Using VASP at the PBEsol level, we search for the strain along [001] under uniaxial stress that brings the mean nearest-neighbour distance of RuSi (CsCl type) to 2.514 Å within 0.001 Å. We considered exclusively the values -4.5, -3, -1.5 and 0 %.

The first run, at 0 %, gives 2.520 Å. At this stage the result is too high. It is known that stretching a crystal usually moves its atoms apart. The search therefore moves to −1.5 %, which yields 2.513 Å. With 2.513 Å at −1.5 %, the target of 2.514 Å is reached in two runs. Between the runs, interpolation puts exactly 2.514 Å at approximately −1.29 %.